Calculations with PBEsol, carried out in VASP 6.6.1, were used to determine the pressure at which the lattice parameter a of TiTaO4 (P-4m2) equals 3.414 Å within 0.003 Å. Results exist for the settings 0, 4, 8, 12 and 16 GPa only. Intermediate settings were not computed.

The search begins at 0 GPa, where the result is 3.459 Å.

As pressure usually shortens the lattice parameters, and the value obtained so far was too high, the search continued with 8 GPa. The result was 3.428 Å.

A linear estimate from the last two results places the target near 11.6 GPa. The closest setting, 12 GPa, gives 3.415 Å.

This is within the tolerance, and the search ends here.